## Matching a set formation energy among crystals that contain germanium

Goal: find which of 8 crystals that contain germanium has a formation energy of −2.32 eV/atom, within 0.09 eV/atom. The formation energy is calculated for one candidate at a time with r2SCAN+D3(BJ)-ATM in the unnamed plane-wave code. Known mean atomic mass of each candidate:

\begin{tabular}{lrr}
\hline
candidate & structure & mean atomic mass (u) \\
\hline
Sc2SiGeO7 & Cm & 27.51 \\
MgZnSiGeP4 & I-4 & 39.29 \\
MgGeN2 & Pna2\_1 & 31.24 \\
Ge2CO6 & C222 & 28.14 \\
TiGe2 & Fddd & 64.38 \\
ZrTiSi3Ge & C222 & 49.33 \\
Cd2GeSnAs4 & I-4 & 89.48 \\
CdGeAs2 & I-42d & 83.72 \\
\hline
\end{tabular}

In crystals that contain germanium, mean atomic mass is a useful guide, since earlier results mostly pair a higher mean atomic mass with a higher formation energy.

The search begins with MgGeN2, whose formation energy is −0.78 eV/atom. That is too high, so the next candidate should have a lower mean atomic mass: Sc2SiGeO7, with 27.51 u, which gives −3.13 eV/atom. A linear estimate from the last two results points to a mean atomic mass near 28.80 u. The closest remaining candidate is Ge2CO6, at 28.14 u, which gives −1.36 eV/atom. Target −2.32 eV/atom not reached. The rule behind the search and the results to date point to a mean atomic mass between 27.51 u and 28.14 u. No untried candidate lies there. The closest result came from Sc2SiGeO7, with −3.13 eV/atom.